The aim was a transverse strain of -0.37 % for MnGa2Ir (P4/mmm), within 0.04 %, by adjusting the strain along [100] under uniaxial stress. All runs were PBEsol calculations in VASP 6.6.1. We can run at -1, -0.5, +0.5 and +1 %, but not at anything in between or beyond those.

Starting at +0.5 %, I obtained -0.16 %. Because a crystal that is stretched in one direction usually shrinks across it, a value that is too high tells you which side of the range to search. I therefore went to +1 % and got -0.34 %. That falls within the tolerance, so no further runs were needed.